# Screening point defects in crystals that contain manganese for a given defect formation energy

This section looks for a crystal among 14 point defects in crystals that contain manganese whose defect formation energy is 3.1 eV, give or take 0.2 eV. Candidates are calculated one by one with PBEsol in the unnamed code. The table below summarizes what earlier calculations give for the maximum shift of a host atom of each candidate.

| candidate | crystal structure | defect | max. shift of a host atom (Å) |
|---|---|---|---|
| Mn2Ni3Pt3 | P4mm | Ni-on-Pt antisite (next to 4 Mn, 4 Ni and 4 Pt), cell of 32 atoms | 0.06 |
| CsMnSb | P4/nmm | Mn interstitial, cell of 25 atoms | 0.60 |
| MnCdTe2 | Cm | Te vacancy (next to 1 Cd and 3 Mn), cell of 31 atoms | 1.28 |
| MnPt5P | P4/mmm | Mn vacancy, cell of 27 atoms | 0.03 |
| Mg3MnZn2O6 | P3m1 | Mg vacancy (site 1 of 3), cell of 35 atoms | 0.77 |
| MnFe3 | P4/mmm | Fe-on-Mn antisite, cell of 32 atoms | 0.02 |
| MnNi9Pt2 | Cmmm | Ni vacancy (site 1 of 4), cell of 23 atoms | 0.12 |
| BaMnO3 | cubic perovskite | Mn vacancy, cell of 39 atoms | 0.22 |
| Hf2Mn | Fd-3m | Hf vacancy (6-fold site), cell of 23 atoms | 0.13 |
| MgMnTeO6 | P312 | O vacancy, cell of 26 atoms | 0.26 |
| Y2Mn2O7 | Fd-3m | Y vacancy, cell of 43 atoms | 0.25 |
| MnFeNiPt | P4mm | Pt vacancy, cell of 31 atoms | 0.06 |
| Mn2Fe2Co | I4mm | Co vacancy, cell of 24 atoms | 0.10 |
| V2Mn2O7 | C2/m | O vacancy (3-fold site), cell of 32 atoms | 0.37 |

Looking at earlier results for point defects in crystals that contain manganese, a larger maximum shift of a host atom usually comes with a higher defect formation energy. The search makes use of this.

First up is the Mn vacancy in BaMnO3, which gives 6.4 eV. The last result is too high, which points to a crystal with a smaller maximum shift of a host atom. For the Fe-on-Mn antisite in MnFe3, with 0.02 Å, we get 0.1 eV. A straight line through the last two results puts the target at a maximum shift of a host atom of about 0.12 Å. Of the remaining candidates, the Ni vacancy in MnNi9Pt2 (0.12 Å) comes closest, and it gives 1.6 eV. The value falls short, so we move to the Hf vacancy in Hf2Mn, with a larger maximum shift of a host atom of 0.13 Å, and obtain 3.1 eV. That settles it: this is the crystal the search set out to find.